### Finding the biaxial strain in its plane at which TaNbPdSe6 (single layer) reaches a target work function

We determine at what biaxial strain in its plane the work function of TaNbPdSe6 (single layer) comes to 5.41 eV within a tolerance of 0.01 eV. The calculations are carried out with LDA in VASP. The setup permits computations at 0, +1.2, +2.4 and +4.8 %, and no further settings are included in the series.

We begin at +2.4 %, where the calculation yields 5.50 eV. The result lies above the target. One run alone does not reveal the direction in which to move, so we try +4.8 % next and obtain 5.53 eV.

The previous step led in the wrong direction. We therefore continue at 0 %, on the opposite side, where the result is 5.41 eV. This lies within the tolerance around the target of 5.41 eV, so the search ends here after three runs.